Among 11 crystals of space group P2/m, we look for one with a Young's modulus of 231.35 GPa within 10.00 GPa. The Young's modulus is calculated for one candidate at a time with r2SCAN in the unnamed code.

For each candidate, the volume per atom has been calculated before. These values are summarised in the table that follows.

```
candidate  volume per atom (Å³)
SrCu2N2                   13.97
ZrSi3O8                    8.98
SiGe3O8                    8.92
TiNbMo2                   16.27
Al5Co                     14.25
SiSn3O8                   10.96
NbWMo2                    16.21
Si3SnO8                    8.79
WMo3                      15.71
SiGeSn2O8                 10.26
ZrVMo2                    16.40
```

For crystals of space group P2/m, earlier results link the volume per atom to the Young's modulus. Those with a larger volume per atom mostly have a lower Young's modulus. The search makes use of this trend.

1. For NbWMo2, the first candidate, the Young's modulus is 299.10 GPa.
2. Since the value is too high, ZrVMo2 is taken next for its larger volume per atom of 16.40 Å³. The result is 131.66 GPa.
3. The result is below the target. A smaller volume per atom is chosen next: TiNbMo2, with 16.27 Å³, which gives 159.11 GPa.

By the search rule and the results so far, the wanted crystal should have a volume per atom from 16.21 Å³ to 16.27 Å³. Among the untried candidates, none has a volume per atom in this range. The search therefore ends here. The closest result is 299.10 GPa, obtained for NbWMo2.